The target is a mean nearest-neighbour distance of 2.648 Å for NbV (Cmmm), with a tolerance of 0.002 Å. The shear strain between [100] and [001] is varied between runs, each calculated with PBE in VASP. At settings other than 0, +0.75, +1.5 and +2.25 %, no runs could be done.

Starting at +0.75 %, one obtains 2.661 Å. The result exceeds the target, and one run alone does not show which way the setting should change. A second run at +1.5 % gives 2.652 Å. The last step went in the right direction but not far enough. The next run is at +2.25 %, further along, and gives 2.642 Å. Of the two neighbouring settings +1.5 % and +2.25 %, whose results bracket the target of 2.648 Å, neither lies within the tolerance. The best available value is 2.652 Å, obtained at +1.5 %. A linear interpolation places the target at about +1.80 %.

The runs described above are listed below in the order in which they were carried out.

| strain (%) | mean nearest-neighbour distance (Å) |
|---|---|
| 0.75 | 2.661 |
| 1.5 | 2.652 |
| 2.25 | 2.642 |